Using MEAM in LAMMPS, we look for the strain along [110] under uniaxial stress at which the uniaxial stress of CoPt3 (Cu3Au type) equals -1.747 GPa to within 0.300 GPa. Only the settings -1.5, -0.75, +0.75 and +1.5 % can be computed, and the search is restricted to these values.

At -1.5 %, the first calculation gives -3.551 GPa. The result so far is too low, and more stretching needs more tensile stress. On that basis the search continues with -0.75 %, which returns -1.675 GPa. This is within the tolerance, so the search ends here. An interpolation between the runs suggests that exactly -1.747 GPa lies at about -0.779 %.